Using r2SCAN in GPAW, the biaxial strain in the (001) plane is varied until the Fermi velocity of PtRu (P4/mmm) lies within 0.01 ×10⁵ m/s of 4.71 ×10⁵ m/s. Runs are possible at -1.6, -0.8, 0, +0.8 and +1.6 % only, so the answer has to be one of these settings.

With the setting at 0 %, the first result is 4.82 ×10⁵ m/s. Since the value is above the target and a single run gives no direction, a second run follows at −1.6 %, giving 4.91 ×10⁵ m/s.

From a linear estimate through the last two runs, the target lies near +1.96 %, so the next run is at +1.6 %, the closest setting available. It gives 4.71 ×10⁵ m/s. Here the target of 4.71 ×10⁵ m/s is met within the tolerance, after three runs in total.

For reference, each run described above appears in the following table, in order of execution.

| strain (%) | mean Fermi velocity (×10⁵ m/s) |
|---|---|
| 0 | 4.82 |
| −1.6 | 4.91 |
| 1.6 | 4.71 |